Calculations with MACE-MPA-0+D3(BJ) in MACE 0.3.16 were used to find at which biaxial strain in the (0001) plane the mean nearest-neighbour distance of AlBiO3 (R-3) came to 1.9509 Å, within 0.0020 Å. Only the settings -1.2, 0, +1.2 and +2.4 % were open to calculation.

The search began at 0 %, where the calculation gave 1.9470 Å.

The result up to this point was too low. Because stretching a crystal usually moves its atoms apart, the setting was changed to +1.2 %. This gave 1.9569 Å.

0 % and +1.2 % were neighbouring settings, and the target of 1.9509 Å lay between their results, but neither result was within the tolerance. The closer one came from 0 %, with 1.9470 Å. A straight line between the two results reached 1.9509 Å at about +0.5 %.